## Screening crystals of two elements for a prescribed density

The aim is to find, among 14 crystals of two elements, a crystal whose density is 14.3 g/cm³ within 0.5 g/cm³. Each candidate is calculated in turn with RPBE in Quantum ESPRESSO. Below, each candidate is listed with its known mean atomic mass.

```
candidate    structure  mean atomic mass (u)
MnSe          wurtzite                 66.95
TaW               Cmmm                182.39
PdSb       zinc blende                114.09
WC            wurtzite                 97.93
Si2Sn             Imma                 58.29
IrRu3            P-6m2                123.86
GeSn3             P3m1                107.19
TaC          rock salt                 96.48
AlRh         CsCl type                 64.95
WC             WC type                 97.93
Si5Ge3           P-43m                 44.79
InN        zinc blende                 64.41
MgS          rock salt                 28.18
GaP        zinc blende                 50.35
```

Earlier results for crystals of two elements show that those with a higher mean atomic mass mostly have a higher density. This guides the choice among the candidates.

The first calculation, for AlRh, gives 7.9 g/cm³.

Since the value is too low, PdSb is taken next for its higher mean atomic mass of 114.09 u. The result is 6.8 g/cm³.

The rule of thumb fails for PdSb, whose result moved away from the target. The mean atomic mass does not account for everything. Since the value is too low, TaW is taken next for its higher mean atomic mass of 182.39 u. The result is 17.5 g/cm³.

Too high a result calls for a lower mean atomic mass. The candidate IrRu3, at 123.86 u, gives 14.5 g/cm³.

This crystal is the one that was sought. Its value matches the target of 14.3 g/cm³ within the tolerance.